## Shear modulus across crystals of the CsCl type: searching for a target value

We have 11 crystals of the CsCl type and want the one whose shear modulus is 21.3 GPa, give or take 2.0 GPa. Each candidate is calculated separately with SevenNet-0 in SevenNet.

Earlier calculations give the following volumes per atom for the candidates:

| candidate | volume per atom (Å³) |
|---|---|
| BaZn | 34.9 |
| LiMg | 20.2 |
| GdCu | 21.6 |
| WMo | 16.1 |
| LaZn | 26.6 |
| LiAg | 16.1 |
| MgAg | 18.6 |
| AlCo | 11.6 |
| AlRh | 13.6 |
| AlIr | 13.8 |
| NbW | 17.1 |

Looking at earlier results for crystals of the CsCl type, the ones with a larger volume per atom mostly show a lower shear modulus, so the volume per atom serves as a guide in the choice.

For LaZn, the first one tried, the shear modulus is 13.5 GPa. That is too low, so the next candidate should have a smaller volume per atom: GdCu, with 21.6 Å³. It gives 21.1 GPa. So this crystal is the one, found after two runs.